Finding a target volume per atom among crystals of four elements

Question: which of 10 crystals of four elements has a volume per atom of 11.02 Å³, within 0.60 Å³? Method: PBE in VASP, one candidate per run. Each candidate is listed below with its mean atomic mass, which is already known.

\begin{tabular}{lr}
\hline
candidate & mean atomic mass (u) \\
\hline
BaSr2Ru3O9 (P4/mmm) & 51 \\
Al3GaIn4N8 (Pm) & 45 \\
Ho2ErFeB7 (Cmcm) & 57 \\
Li2Co3SbO8 (R-3m) & 31 \\
Ba2Hf2N3F3 (P-4m2) & 73 \\
AlGa2In2Sb5 (R3m) & 100 \\
ZrCdB2O6 (R-3) & 32 \\
RbFeNiAs2 (I-4m2) & 70 \\
Ta3Al2FeB (Fd-3m) & 95 \\
AuSnTeSe (R3m) & 131 \\
\hline
\end{tabular}

The choice is guided by earlier results for crystals of four elements. In these, a higher mean atomic mass mostly comes with a larger volume per atom.

The first run is for RbFeNiAs2. Its volume per atom is 21.11 Å³. This is too high. A crystal with a lower mean atomic mass is next: Li2Co3SbO8, with 31 u. It gives 10.07 Å³. A linear estimate from the last two results gives a mean atomic mass of about 34 u. The closest remaining candidate is ZrCdB2O6, at 32 u. The result is 11.35 Å³. The search ends with this crystal, after three runs. Its result is within the tolerance.